Screening crystals of space group P3m1 for one particular Debye temperature

Which of 10 crystals of space group P3m1 has a Debye temperature of 751.05 K, within 10.00 K? The Debye temperature is calculated with SevenNet-l3i5 in SevenNet, one candidate at a time.

The mean atomic mass of each candidate is known in advance, as the table shows:

| candidate | mean atomic mass (u) |
|---|---|
| SrAl2GaAs | 57 |
| InAlN2 | 42 |
| Hg2SeS | 128 |
| ZrNbC | 65 |
| ZnCuS2 | 48 |
| Zn2SeS | 60 |
| CsRbGeF6 | 45 |
| Si4SnC5 | 29 |
| Hf3Al2W3C4 | 99 |
| Cd2SeS | 84 |

Past calculations on crystals of space group P3m1 point to a trend. A higher mean atomic mass mostly comes with a lower Debye temperature. This guides the choice of candidates.

First up is Hg2SeS, with a result of 141.50 K.

This is below the target. A candidate with a lower mean atomic mass should help, and InAlN2 has one, at 42 u. Its result is 507.01 K.

That is too low, so the next candidate should have a lower mean atomic mass. The choice is Si4SnC5, whose mean atomic mass is 29 u. It gives 752.51 K.

That result is close enough to the target of 751.05 K. The search ends with this crystal.